### Which of the crystals that contain nitrogen meets the minimum optical phonon frequency requirement

We calculate the minimum optical phonon frequency of 12 crystals that contain nitrogen one by one with GFN1-xTB in tblite until one lands within 4 cm⁻¹ of 38 cm⁻¹. The following table gives the volume per atom of the candidates, taken from earlier calculations.

```
candidate   structure  volume per atom (Å³)
Al5AsP3N         Imm2                 19.47
In7P6N           Imm2                 25.16
ZrTi4N5          R-3m                  9.34
ScGa3In4N8         Pm                 13.73
B2PN            I-42d                  8.68
ScIn6BN8        P-42m                 13.97
HfTi5C2N2          C2                 11.72
Hf2Ti5N7         Immm                  9.51
Ga2InSbN4       P-42m                 14.12
Al4Ga4P7N          Cm                 20.76
B3AsN2           C2/m                  9.55
Ti4CN3           C2/m                  9.36
```

Earlier results show a trend within crystals that contain nitrogen. A larger volume per atom mostly comes with a lower minimum optical phonon frequency, which points to the next candidate.

First, Al4Ga4P7N yields 58 cm⁻¹. To bring the value down, we pick a crystal with a larger volume per atom, In7P6N at 25.16 Å³. It gives 38 cm⁻¹. This crystal meets the target of 38 cm⁻¹, so the search ends after two runs.